Which biaxial strain in the (001) plane gives HfSnTe2S2 (Imma) a mean nearest-neighbour distance of 2.6807 Å, within 0.0007 Å? Each run is a rev-vdW-DF2 calculation in CP2K. Calculations can be done at -2.4, -1.2, 0, +1.2 and +2.4 % only.

Initial setting 0 % gives 2.6769 Å. Current value: too low. It is known that stretching a crystal usually moves its atoms apart. This points to +2.4 % as the next setting, and it gives 2.6834 Å. The last two points put the target near +1.4 % on a straight line. Run at +1.2 %, the nearest available, gives 2.6809 Å. That is near enough to 2.6807 Å, so the search ends after three runs.